**Dependence of the band gap of YTaO4 (P-4m2) on the pressure**

Calculations with r2SCAN0, performed in VASP 6.6.1, are used to find the pressure at which YTaO4 (P-4m2) has a band gap of 4.92 eV, allowing a deviation of 0.01 eV. The atomic positions and cell shapes were optimized in advance with another method, PBEsol. Calculations are available only at the settings 0, 3, 6 and 12 GPa.

The first run, at 0 GPa, gives 5.00 eV. First run: extreme setting, value too high. Only the settings on one side remain, so 6 GPa comes next. Result: 4.92 eV. Since this value is within the tolerance of the target value, no further runs are needed.